This entry searches 10 crystals that contain copper for one whose density is 8.98 g/cm³ to within 0.20 g/cm³. Candidates are calculated one after another with PET-OMat-S, using UPET. The following table lists the candidates with the mean atomic mass of each, taken as known.

```
candidate,mean atomic mass (u)
Mg3Cu3P4 (P-43m),39
AlNi2Cu2 (R-3m),54
In2CuAu4Sn (Pmm2),150
CuHgPb2O4 (P4/mmm),93
CuS2 (Pa-3),43
Ce4Cu2AuPd (Pmmm),124
KZrCuS3 (Cmcm),48
InCoCuSb (Pmn2_1),90
Co2CuAg3Sn2 (P-4m2),93
InTlCu2Se2S2 (P-4),84
```

Among crystals that contain copper, a higher mean atomic mass has generally gone together with a higher density in earlier results, which helps to decide which candidate to try.

The first candidate is CuS2, with a calculated density of 4.32 g/cm³. That is too low, so a crystal with a higher mean atomic mass is chosen next: CuHgPb2O4, whose mean atomic mass is 93 u. It gives 8.95 g/cm³. This meets the target of 8.98 g/cm³ within the tolerance, so this crystal is the match, after two runs.